To find which of 12 films that contain tellurium reaches an ionisation energy of 5.256 eV within 0.050 eV, calculations with PBE in the unnamed plane-wave code are made candidate by candidate. Listed below is the mean nearest-neighbour distance of each candidate, taken from earlier calculations.

\begin{tabular}{lrrr}
\hline
candidate & crystal structure & film & mean nearest-neighbour distance (Å) \\
\hline
ZnCdTeSe(11-20) & R3m & 19.7 Å & 2.5608 \\
ZnHg2TeS2(100) & Imm2 & 8.6 Å & 2.4327 \\
Sb2As2Te3S3(010) & C2/m & 4.0 Å & 2.4690 \\
BeCdTeSe(11-20) & P3m1 & 8.3 Å & 2.3566 \\
SnPb4Te2Se3(11-20) & R3m & 8.9 Å & 2.9222 \\
ZnTe(110) & zinc blende & 8.7 Å & 2.6248 \\
Mg6Te2SeS3(10-10) & P31m & 6.4 Å & 2.4832 \\
AuGe2SbTe5(11-20) & P3m1 & 4.3 Å & 2.7226 \\
B2Te5(100) & I4/m & 8.0 Å & 2.3469 \\
Zn2Cd2Te3Se(11-20) & R3m & 4.4 Å & 2.6049 \\
Mg2Cd2TeSe3(11-20) & P3m1 & 6.6 Å & 2.6038 \\
Pb6Te2SeS3(100) & C2/m & 13.2 Å & 2.8950 \\
\hline
\end{tabular}

Among films that contain tellurium, a larger mean nearest-neighbour distance has mostly gone with a lower ionisation energy in earlier results, and this guides the search. First comes Zn2Cd2Te3Se(11-20), with an ionisation energy of 5.497 eV. With the result above the target, AuGe2SbTe5(11-20) is chosen for its larger mean nearest-neighbour distance of 2.7226 Å. It gives 4.275 eV. Linear estimation from the last two results suggests a mean nearest-neighbour distance of about 2.6281 Å. Nearest among those left is ZnTe(110), with 2.6248 Å, which gives 5.229 eV. Since this is within the tolerance of the target value, this crystal is the one that was looked for, found after three runs.